The question is at which biaxial strain in the (001) plane the volume per atom of TaNbO5 (P2_1/m) reaches 14.080 Å³, within 0.020 Å³. I approached it with PBE calculations in VASP. Calculations can only be run at the following settings: -0.8, 0, +0.8 and +1.6 %.

At 0 %, the calculation gives 14.216 Å³. Because stretching a crystal usually gives it more volume, and the current value is too high, the appropriate next step is -0.8 %. The run there gives 14.084 Å³. That is close enough to the target of 14.080 Å³, and the search concludes after two runs.